## Finding the pressure that gives MnCoAs2 (Pmn2_1) a desired net spin moment per atom

To find out which pressure gives MnCoAs2 (Pmn2_1) a net spin moment per atom of 0.994 μB, within 0.004 μB, we carry out a series of LAK calculations in VASP 6.6.1. Before these calculations, all structures were relaxed with PBE. Calculations are available only at the following settings: 0, 4, 8 and 12 GPa.

A first calculation at 12 GPa yields 0.825 μB. The opening run was placed at the edge of the range of settings. Its result fell short of the target, which leaves only the settings on one side to explore. Moving to 8 GPa gives 0.995 μB.

This is close enough to 0.994 μB to end the search, which took two runs in total. For reference, an interpolation between the runs gives about 8.02 GPa for exactly 0.994 μB.